Finding the right biaxial strain in the (10-10) plane for the mean nearest-neighbour distance of Y2GaInO6 (P-6m2)

We looked for the biaxial strain in the (10-10) plane that brings the mean nearest-neighbour distance of Y2GaInO6 (P-6m2) to 2.054 Å, with a tolerance of 0.001 Å, using PBEsol in VASP. Only the settings -1, -0.5, 0, +0.5 and +1 % were possible for the runs.

At 0 %, the result is 2.059 Å. Since stretching a crystal usually moves its atoms apart and our value was too high, it made sense to try -0.5 % next. That run gave 2.054 Å. This is close enough to 2.054 Å, and we are done after two runs.